## Finding the biaxial strain in the (001) plane at which Mg7SiN6 (Ibam) reaches a target in-plane stress

Question: what biaxial strain in the (001) plane gives Mg7SiN6 (Ibam) an in-plane stress of −4.29 GPa, within 0.40 GPa? The runs below use MACE-MPA-0+D3(BJ) as implemented in MACE. The settings I can compute are limited to -1.6, -0.8, +0.8 and +1.6 %.

Starting at +0.8 %, I get 1.89 GPa. So far the result is too high. Because more stretching needs more tensile stress, the next run used −1.6 %. It gives −4.04 GPa. −1.6 % gives −4.04 GPa, which is close enough to −4.29 GPa. That completes the search in two runs.